The question addressed here is which biaxial strain in the (0001) plane yields a volume per atom of 25.455 Å³ for Zn2CdHgSe4 (P3m1), within 0.040 Å³. It is answered by Stillinger-Weber calculations in LAMMPS. The settings accessible to the calculations are restricted to 0, +1, +2 and +3 %.

The first calculation, at 0 %, gives 25.179 Å³. It is known that stretching a crystal usually gives it more volume. With the value so far too low, +2 % was therefore calculated next, giving 25.764 Å³. The straight line through the two latest values crosses the target at roughly +0.9 %. Accordingly, +1 % is chosen as the nearest available setting, and 25.472 Å³ is obtained. This result meets the target within the tolerance. The search was accordingly concluded, three runs having been made in all.